**Finding the pressure that gives WMo3Se2S6 (Imm2) a chosen lattice parameter c**

The target is a lattice parameter c of 5.5165 Å for WMo3Se2S6 (Imm2), with a tolerance of 0.0020 Å. We vary the pressure and calculate each setting with PET-MAD-S 1.6+D3(BJ) in UPET 0.3.1. For this question the available settings are 0, 0.5, 1 and 2 GPa. Intermediate values cannot be run.

Our starting point is 0 GPa, which gives 5.5486 Å.

The result so far is too high, and pressure usually shortens the lattice parameters. On that basis the search continues with 1 GPa, which returns 5.5324 Å.

A straight line through the last two runs reaches the target at about 1.98 GPa. The nearest available setting is 2 GPa, which gives 5.5166 Å.

Since this is within the tolerance, we stop here.